## A step-by-step search among films that contain arsenic for a target electron affinity

Our task is to find a crystal. It should have an electron affinity of 4.9 eV, within 0.1 eV. The candidates are 13 films that contain arsenic, and we calculate them one by one with SCAN in VASP 6.6.1. Keep in mind how the structures were prepared. They were relaxed earlier with PBE.

We already know the band gap for every candidate from earlier calculations. Here they are.

\begin{tabular}{lrrr}
\hline
candidate & crystal structure & film & band gap (eV) \\
\hline
Al2InAs3(11-20) & P3m1 & 8.3 Å & 1.45 \\
AlGa2As2P(010) & Imm2 & 8.0 Å & 1.33 \\
Al3Sb2As(11-20) & P3m1 & 6.4 Å & 0.28 \\
LiBeAs(100) & P4/nmm & 7.5 Å & 1.64 \\
Al2BAs3(11-20) & P3m1 & 7.7 Å & 1.10 \\
In3SbAsP(100) & – & 9 Å, As at the surface & 0.70 \\
InAs(110) & zinc blende & 8.8 Å & 0.97 \\
Al2Ga3As3P2(11-20) & R3m & 6.0 Å & 0.58 \\
Al2AsP(11-20) & R3m & 7.9 Å & 1.57 \\
Ga2In3Sb2As3(11-20) & R3m & 8.8 Å & 0.89 \\
Al2Ga3Sb2As3(100) & I-4m2 & 8.4 Å & 0.86 \\
Al2In3As4P(11-20) & R3m & 6.3 Å & 0.70 \\
AlGa2As3(11-20) & P3m1 & 10.2 Å & 1.04 \\
\hline
\end{tabular}

Here is a useful pattern from earlier results. Among films that contain arsenic, the electron affinity is mostly smaller when the band gap is larger. This guides the search. Our first choice is InAs(110). For it we obtain 4.1 eV. This falls short of the target. Next we look for a smaller band gap. We take Al2Ga3As3P2(11-20), whose band gap is 0.58 eV. It yields 4.9 eV. That is a match. The crystal meets the target of 4.9 eV, and the search ends after two runs.